Using r2SCAN in VASP 6.6.1, we look for the biaxial strain in the (100) plane that brings the volume per atom of Sc5InN6 (Cmmm) to 11.625 Å³, with a tolerance of 0.030 Å³. The available settings are limited to -1, 0, +1 and +2 %.

At +1 %, the first calculation yields 11.847 Å³. Our current value is too high, and stretching a crystal usually gives it more volume. The search therefore moves to 0 %, which gives 11.685 Å³. We are heading in the right direction, just not far enough yet. At -1 % the result is 11.525 Å³. Neither -1 % nor 0 %, which are neighbours among the settings, gives a result within the tolerance, although the target of 11.625 Å³ lies between their results. The closest is 0 %, with 11.685 Å³. A straight line between the two points reaches the target at about -0.4 %.

The table below lists all the runs described above, in the order in which they were made.

| strain (%) | volume per atom (Å³) |
|---|---|
| 1 | 11.847 |
| 0 | 11.685 |
| -1 | 11.525 |